To determine at which share of As replaced by Sb the lattice parameter a of GaAs (zinc blende) comes to 5.90 Å (within 0.02 Å), we performed a series of PBE calculations with CP2K 2026.2. Runs can be carried out only at 0, 25, 50, 75 and 100 %, with no intermediate settings.

We began at 50 %, which yields 6.01 Å. Being too high, this value called for a second run to establish the direction, and at 0 % we find 5.77 Å. According to a linear estimate from the last two runs, the target is reached at about 27 %. At 25 %, the closest available setting, we find 5.89 Å. This agrees with the target of 5.90 Å within the tolerance, and the search therefore ends here.